The aim was to find the biaxial strain in the (110) plane at which the volume per atom of AlRu (CsCl type) reached 12.88 Å³, within 0.03 Å³. This was determined by calculations with HSE06 in the unnamed plane-wave code. The runs were restricted to the following settings: -1.6, -0.8, 0, +0.8 and +1.6 %.

The first run, at 0 %, gave 13.13 Å³. -0.8 % was tried next and gave 12.99 Å³. It had been chosen because the value was too high and because stretching a crystal usually gives it more volume. The straight line through the two most recent results crossed the target near -1.43 %. At -1.6 %, the nearest available setting, the result was 12.86 Å³. With this value inside the tolerance, the search was complete after three runs.